Finding the pressure that gives CaMgC2O6 (R-3) the wanted lattice parameter a

For CaMgC2O6 (R-3), I'm looking for the pressure that gives a lattice parameter a of 4.779 Å ± 0.005 Å, using PBE in Quantum ESPRESSO. The settings we could run are 0, 4, 8 and 12 GPa. Nothing in between was computed.

Run 1 at 0 GPa comes out at 4.857 Å. The value so far is too high. Since pressure usually shortens the lattice parameters, the next run goes to 8 GPa, which gives 4.782 Å. Good enough. The search ends here, after two runs in total.